**Searching films with (101) faces for a wanted ionisation energy**

Among 16 films with (101) faces, we look for an ionisation energy of 4.86 eV. Anything within 0.20 eV will do. The ionisation energy comes from r2SCAN calculations in the unnamed plane-wave code, done for one candidate after another.

Before we start, here is the band gap of each candidate, taken from earlier calculations.

| candidate | crystal structure | film | band gap (eV) |
|---|---|---|---|
| Ba3Lu2O6(101) | I4/mmm | 8.4 Å | 3.081 |
| SrAlGaS4(101) | P4/nbm | 9.2 Å | 3.009 |
| LiCuS(101) | P4_2/mmc | 9.5 Å | 1.169 |
| CaMoO4(101) | I4_1/a | 9.5 Å | 4.102 |
| LaNbO4(101) | I4_1/a | 4.9 Å | 4.901 |
| SrB2C2(101) | I4/mcm | 8.9 Å | 0.603 |
| BiVO4(101) | I4_1/a | 9.3 Å | 2.956 |
| BaAlGeF(101) | P4/nmm | 3.9 Å | 1.032 |
| LaClO(101) | P4/nmm | 14.2 Å | 4.471 |
| TiO2(101) | I4_1/amd | 10.5 Å | 2.928 |
| Si2Sn(101) | I4_1/amd | 4.0 Å, H-capped | 1.420 |
| HfSnO4(101) | I4_1/amd | 9.7 Å | 2.620 |
| MgTaNbO6(101) | P-42_1m | 8.4 Å | 3.262 |
| BeO(101) | P4_2/mnm | 11.6 Å | 6.271 |
| HfO2(101) | P4_2/nmc | 5.8 Å | 4.754 |
| Bi2TeO2(101) | I4/mmm | 7.6 Å | 1.155 |

For films with (101) faces, past results show a trend. When the band gap is larger, the ionisation energy is mostly higher as well. We let this guide the search.

1. The first candidate is SrB2C2(101). Its ionisation energy comes out at 3.57 eV.
2. To bring the value up, the next candidate has a larger band gap: Si2Sn(101) (1.420 eV). The result is 4.85 eV.

That is our crystal. In total we made two runs.